My aim is a crystal among 8 crystals of 5 elements with an effective electron mass of 0.450 mₑ, give or take 0.020 mₑ. I run PBE calculations in VASP for one candidate after another.

Before choosing, I collected the band gap of each candidate from earlier calculations, as shown in the following table.

```
candidate              band gap (eV)
BaSrHfSnO6 (I-4)                 3.8
Li4Hf2SiGeO10 (P-4m2)            4.5
Al5GaSb4AsP (Pm)                 0.5
NaLaZrHfO6 (F-43m)               2.6
Zn6Cd2Te2SeS5 (Cmm2)             0.8
Mg2Zn2SiGeO8 (Imm2)              2.3
Zn3Cd3Te2Se2S2 (Pm)              0.5
K2NaAlAsP (Ima2)                 1.2
```

Among crystals of 5 elements, earlier results show that a larger band gap mostly goes with a larger effective electron mass. I let this guide which candidate to try.

The first calculation, for K2NaAlAsP, gives 0.177 mₑ. Since the result is too low, I moved to Mg2Zn2SiGeO8, whose band gap is larger at 2.3 eV. The result is 0.293 mₑ. From a linear estimate over the last two runs, the band gap should be about 3.8 eV. The closest remaining candidate is BaSrHfSnO6 at 3.8 eV, which gives 0.374 mₑ. The value is below the target. I therefore chose Li4Hf2SiGeO10, with its larger band gap of 4.5 eV, and got 0.720 mₑ. None of my four runs produced the crystal I was after. The results and the search rule place its band gap between 3.8 eV and 4.5 eV, and no untried candidate on my list has a value there. The closest was BaSrHfSnO6, with 0.374 mₑ.